## Setting the band gap of Si (diamond) through the choice of biaxial strain in the (111) plane

The task is to find the biaxial strain in the (111) plane that puts the band gap of Si (diamond) at 0.585 eV, with a tolerance of 0.004 eV. We calculate with PBE, using GPAW. The available settings are 0, +0.5, +1 and +1.5 %. There are no runs at any other setting.

Starting point: 0 %, which gives 0.613 eV.

We started at one end of the settings and landed too high. So the search continues on the only side left, with +0.5 %, giving 0.586 eV. This lies within the tolerance of the target, and the search is done.